## Search among crystals that contain scandium for a given formation energy

Among 12 crystals that contain scandium, one is sought whose formation energy lies within 0.10 eV/atom of −0.94 eV/atom. The formation energy is obtained candidate by candidate from MACE-MPA-0 calculations in MACE. Earlier calculations give the mean nearest-neighbour distance of every candidate, as set out in the following table.

| candidate | structure | mean nearest-neighbour distance (Å) |
|---|---|---|
| Sc3GaO6 | R-3 | 2.03 |
| YSc3In2P6 | C2/m | 2.69 |
| YSc3In2N6 | Pmmm | 2.30 |
| ScZr3 | Cu3Au type | 3.20 |
| Sc3InO6 | Cm | 2.06 |
| YSc2AlN4 | R3m | 2.22 |
| ScVAl2 | Pmmm | 2.72 |
| LaScO3 | R-3c | 2.16 |
| LaLuSc2Al4O12 | C2/m | 1.93 |
| ScBiO3 | Cm | 2.14 |
| SmScIr4 | F-43m | 2.81 |
| ScInO3 | P6_3/mmc | 2.10 |

Earlier results for crystals that contain scandium show that those with a larger mean nearest-neighbour distance mostly have a higher formation energy. This guides the choice of candidate. Starting with ScBiO3, one obtains −2.43 eV/atom. The value lies below the target, so YSc3In2P6, whose mean nearest-neighbour distance of 2.69 Å is larger, is calculated next, giving −0.90 eV/atom. This crystal meets the target within the tolerance and is the one sought, found after two runs.